The biaxial strain in the (10-10) plane at which the maximum zone-centre phonon frequency without LO shift of GaCuO2 (R-3m) attains 684 cm⁻¹, within 2 cm⁻¹, was located by means of PBEsol calculations in the unnamed code. Runs are available at -0.5, 0, +0.5 and +1 % and at no other settings.

The first calculation, at +0.5 %, gave 695 cm⁻¹. The value is too high, and one point alone does not indicate the direction of the trend. A second run at +1 % gave 685 cm⁻¹. The result is within the tolerance, and no further runs were needed. In total the search took two runs.